We want the biaxial strain in its plane that brings the mean nearest-neighbour distance of GeSb2Te2Se2 (single layer) to 2.867 Å, with a tolerance of 0.002 Å. To find it, we run calculations with PBEsol in VASP at several settings. Keep in mind that results can be obtained for 0, +1.2, +2.4 and +3.6 % only, so those are the settings we can check.

We start at 0 %. The result is 2.844 Å.

With the result too low, we use a piece of physics: stretching a crystal usually moves its atoms apart. That puts the next setting at +2.4 %, and the calculation gives 2.866 Å. That is within the tolerance of the target, so no further runs are needed.